Among 11 crystals that contain gallium, we look for a maximum zone-centre phonon frequency without LO shift of 453.19 cm⁻¹ within 20.00 cm⁻¹. Candidates are run one after another, with PET-OMat-S in UPET. Here is the bulk modulus of each candidate, taken from earlier calculations.

```
candidate    structure  bulk modulus (GPa)
GaBP2            P-4m2              110.45
Al2Ga4As3P3         Cm               69.24
Sr2GaAsN4         P4mm              104.44
ZnGa6SiN8        P-42m              169.27
GaCu6Bi           Pmm2               95.17
AlGa6Sb7            Cm               46.32
GaCu2BiSe4         I-4               53.38
Ga2AsN           P-4m2               88.88
GaIn4Sb3P2         R3m               43.32
ScAl2GaN4         R-3m              219.07
Zn3Ga2Pt3           Pm              122.41
```

For crystals that contain gallium, those with a higher bulk modulus mostly have a higher maximum zone-centre phonon frequency without LO shift. We use this to choose the next candidate. The search begins with AlGa6Sb7. The result is 308.95 cm⁻¹. This is too low, so we pick a crystal with a higher bulk modulus: Ga2AsN, at 88.88 GPa. It gives 443.24 cm⁻¹. This crystal fits, and the search is done after two runs.